## How the strain normal to the plane of TiO2 (I4_1/amd) depends on biaxial strain in the (001) plane

The question is at which biaxial strain in the (001) plane the strain normal to the plane of TiO2 (I4_1/amd) reaches 2.36 %, within 0.20 %. I answered it with PBEsol calculations in Quantum ESPRESSO 7.5. Any run would have to use one of -1.5, -0.75, +0.75 and +1.5 %.

The first run, at +1.5 %, gives -2.13 %. The current value is too low. The relevant fact here is that a crystal that is stretched in a plane usually gets thinner across it. Following it, the next setting is -0.75 %. That run gives 1.20 %. A straight line through the last two runs reaches the target at about -1.53 %. The nearest available setting is -1.5 %, which gives 2.46 %. That is close enough to the target of 2.36 %, and I stopped there.

For reference, this is the full list of runs in order.

| strain (%) | normal strain (%) |
|---|---|
| 1.5 | -2.13 |
| -0.75 | 1.20 |
| -1.5 | 2.46 |